The aim was a band gap of 0.075 eV for Sr2TiMnO6 (P4/mmm), within 0.030 eV, by varying the biaxial strain in the (001) plane. Calculations used SCAN in VASP 6.6.1. The crystal structures had been relaxed beforehand with PBEsol. Only -1.6, -0.8, 0 and +1.6 % are available as settings for the runs.

We started at 0 %. This gives 0.172 eV. Since the result is too high, we tried +1.6 % to see the trend. It gives 0.000 eV. Neither 0 % nor +1.6 % gives a result within the tolerance, although the two settings are neighbours and the target of 0.075 eV lies between their results. The best result is 0.000 eV, for +1.6 %. A straight line through both results reaches the target at roughly +0.90 %.